Using LAK in VASP 6.6.1, we calculate the density of one candidate after another from 9 crystals of space group Pnnm until one comes within 0.30 g/cm³ of 5.83 g/cm³. The candidates, with their known mean atomic mass, are listed in the following table.

| candidate | mean atomic mass (u) |
|---|---|
| CdCl2 | 61.10 |
| FeAs2 | 68.56 |
| RuP2 | 54.34 |
| RuAs2 | 83.64 |
| WSb2 | 142.45 |
| OsAs2 | 113.36 |
| CaCl2 | 36.99 |
| ZnCl2 | 45.43 |
| RuSb2 | 114.86 |

Since earlier results for crystals of space group Pnnm show the density mostly to be higher when the mean atomic mass is higher, the candidates are chosen with this in mind.

First, CaCl2 is calculated, giving 2.23 g/cm³.

As the result lies below the target, the next choice is RuAs2, with a higher mean atomic mass of 83.64 u. It gives 7.93 g/cm³.

Assuming a straight line through the last two results gives an estimated mean atomic mass of 66.45 u. Of the candidates still open, FeAs2, with 68.56 u, is closest. It gives 7.28 g/cm³.

That is too high, so the next candidate is a crystal with a lower mean atomic mass: RuP2, whose mean atomic mass is 54.34 u. It gives 6.03 g/cm³.

Since this agrees with 5.83 g/cm³, the crystal sought has been found, after four runs.